A target Fermi velocity for Y2C (R-3m) and the biaxial strain in the (0001) plane that yields it

This search concerns Y2C (R-3m). We want its Fermi velocity to come to 2.00 ×10⁵ m/s, within 0.02 ×10⁵ m/s, by choosing the biaxial strain in the (0001) plane. Each setting is calculated with PBEsol in the unnamed plane-wave code. Only a fixed set of settings is available. These are 0, +1.5, +3 and +4.5 %.

The first run is at 0 %. It gives 2.23 ×10⁵ m/s. The first run sits at one end of the available settings. Its value is too high. Settings on one side remain to be tried. Next comes +3 %, with a result of 1.99 ×10⁵ m/s. This value is close enough to the target. No further runs are needed. Interpolation gives a finer answer. Exactly 2.00 ×10⁵ m/s would need about +2.88 %.